Using the unnamed code and PBEsol, we search for the uniaxial strain along z at which CaS (rock salt) reaches a pressure of 1.06 GPa within 0.20 GPa. Calculations are available only at the following settings: -3, -2.5, -1.5, -0.5, +0.5, +1, +1.5, +2, +2.5 and +3 %.

At +2.5 %, the first result is -1.36 GPa.

The value so far is too low. Because stretching a crystal lowers the pressure in it, the next setting should lie on the side this indicates, so we try +2 %. It gives -1.12 GPa.

Next, a straight line through the two latest points suggests about -2.54 %. The nearest available choice, -2.5 %, yields 1.75 GPa.

The linear estimate from the last two runs is about -1.42 %. Taking the nearest setting, -1.5 %, we find 0.99 GPa.

Since this result is within the tolerance of the target, no further run is needed.